### A crystal with a set electron affinity among films that contain strontium

One at a time, 12 films that contain strontium are calculated with PBE in SIESTA 5.4.2 until one reaches an electron affinity of 1.67 eV, within 0.10 eV.

From earlier calculations, the candidates have the following band gaps:

\begin{tabular}{lrrr}
\hline
candidate & crystal structure & film & band gap (eV) \\
\hline
SrHfO3(100) & I4/mcm & 5.8 Å & 3.794 \\
SrCd2P2(0001) & – & 15 Å, Cd at the surface & 0.794 \\
SrCo2SeC(100) & I4mm & 3.6 Å & 0.399 \\
Sr2HfO4(010) & Pbam & 10.3 Å & 3.174 \\
Sr4Sb2O(100) & I4/mmm & 10.0 Å & 0.741 \\
Sr2ZrSnO6(100) & I4/m & 8.7 Å & 2.483 \\
SrCaTi2O6(100) & I-42m & 5.5 Å & 3.171 \\
Sr2ZrHfO6(001) & P2\_1/c & 11.7 Å & 3.634 \\
SrMgCdP2(0001) & – & 15 Å, Mg at the surface & 1.198 \\
SrMgO2(001) & Pnma & 5.7 Å & 3.155 \\
SrCuO2(001) & Cmcm & 4.0 Å & 0.365 \\
Sr2PH(11-20) & P3m1 & 6.6 Å & 1.215 \\
\hline
\end{tabular}

Earlier results for films that contain strontium show that a larger band gap mostly goes with a smaller electron affinity. This guides the choice.

The first run, on SrCuO2(001), yields 3.67 eV. A larger band gap should lower the result, so SrMgO2(001) (3.155 eV) follows and gives 1.72 eV. With this result, the crystal sought is found after two runs.